We next determine the strain along [0001] under uniaxial stress that gives SiC (R3m) a mean nearest-neighbour distance of 1.8801 Å, within 0.0005 Å, through a series of LDA calculations in VASP 6.6.1. Runs are available at -0.75, 0, +0.75 and +1.5 % and at no other settings.

Our first calculation was done at 0 %. It yields 1.8782 Å. The value so far is too low. Since stretching a crystal usually moves its atoms apart, the next run moved to +1.5 %, which gave 1.8818 Å. Following a straight line through the two most recent runs, we expect the target around +0.79 %. At +0.75 %, the nearest available setting, we obtain 1.8800 Å. This meets the target of 1.8801 Å within the tolerance, which concludes the search.